## Which of the films with (001) faces has the wanted ionisation energy

Question: which of 9 films with (001) faces has an ionisation energy of 4.967 eV, within 0.100 eV? We calculate the ionisation energy one candidate at a time, using r2SCAN+rVV10 in the unnamed code.

The mean nearest-neighbour distance of every candidate is already known from earlier calculations. Here they are.

| candidate | crystal structure | film | mean nearest-neighbour distance (Å) |
|---|---|---|---|
| NbNiO4(001) | P2/c | 9.9 Å | 1.86 |
| MgNb2S4(001) | Pnnm | 6.7 Å | 2.41 |
| MgO(001) | rock salt | 12.6 Å | 2.09 |
| NaMgF3(001) | Pnma | 5.4 Å | 1.98 |
| PbS(001) | rock salt | 9.0 Å | 2.87 |
| ZnGeO3(001) | Pnma | 10.0 Å | 1.90 |
| ZrSiO4(001) | I4_1/a | 10.5 Å | 1.73 |
| CdO(001) | rock salt | 4.7 Å | 2.34 |
| BeO(001) | P4_2/mnm | 12.1 Å | 1.59 |

We pick candidates using earlier results for films with (001) faces. In that group, a larger mean nearest-neighbour distance mostly means a lower ionisation energy.

Candidate 1 is NbNiO4(001). It gives 7.574 eV.

Above target. The next choice is MgNb2S4(001), with a larger mean nearest-neighbour distance of 2.41 Å. Its result is 4.213 eV.

The last two results suggest, by a straight line, a mean nearest-neighbour distance of about 2.29 Å. Among those left, CdO(001) is nearest with 2.34 Å. It yields 5.011 eV.

We have our crystal. CdO(001) yields 5.011 eV, within range of 4.967 eV, after three runs.